For ScVAs2 (R-3m), I searched for the biaxial strain in the (0001) plane that gives a maximum atomic spin moment of 1.398 μB within 0.009 μB, using PBEsol in GPAW. The setting can only take the values -1.6, -0.8, 0, +0.8 and +1.6 %.

I began at 0 % and got 1.494 μB. Too high. With a single point the direction is unknown, so a second run at -1.6 %: 1.392 μB. That is close enough to 1.398 μB to be within the tolerance, so no further runs are needed.